This search covers 9 crystals of space group C2/m and targets an effective hole mass of 0.402 mₑ within 0.100 mₑ. The effective hole mass is calculated for each candidate in turn, with PBE in SIESTA 5.4.2. The table below lists the band gap for every candidate, taken from earlier calculations.

| candidate | band gap (eV) |
|---|---|
| Li2Cu2AgCl5 | 1.23 |
| Rb2LuYMg8Sb8 | 0.36 |
| Li2ScBiS4 | 1.68 |
| Sc4Al3N7 | 0.62 |
| Li3Al2GaO6 | 4.71 |
| Li2ScSbS4 | 1.22 |
| MgV2O6 | 2.49 |
| Hf6SiSnO16 | 2.31 |
| Li2ScAsS4 | 1.66 |

We are guided by a trend from earlier results for crystals of space group C2/m: a larger band gap mostly comes with a larger effective hole mass.

The first candidate is Li2ScSbS4, with an effective hole mass of 0.579 mₑ. The result is above the target. Next is Sc4Al3N7, with a smaller band gap of 0.62 eV, giving 0.440 mₑ. This crystal fits the search, and no further candidates need to be checked.